Target: a minimum direct gap of 5.826 eV ± 0.030 eV for NaBr (rock salt), by adjusting the pressure. Calculations: HSE06@PBE, GPAW 26.7.0. The crystal structures were relaxed beforehand with PBEsol. Runs are restricted to 0, 2, 4 and 6 GPa, and no other settings can be requested.

At 0 GPa, the calculation gives 5.338 eV. Since the first run already sat at the end of the range and fell short of the target, only settings on one side are left. Next is 4 GPa: 5.834 eV. With this result inside the tolerance, the search is complete. An interpolation between the runs puts the exact value of 5.826 eV at about 3.94 GPa.